Finding the pressure that gives SiGeO4 (Cmmm) its wanted electronic permittivity

The aim is to find the pressure at which SiGeO4 (Cmmm) attains an electronic permittivity of 3.888, to within 0.005. Calculations with PBE in VASP provide the answer. Runs are available at 0, 2, 4, 6 and 8 GPa and at no other settings.

The search starts at 0 GPa, where the result is 3.941. With the first run at the edge of the range and its value too high, every remaining candidate lies on one side. The search turns to 4 GPa and obtains 3.890. This meets the target of 3.888 within the tolerance, so no further runs are needed.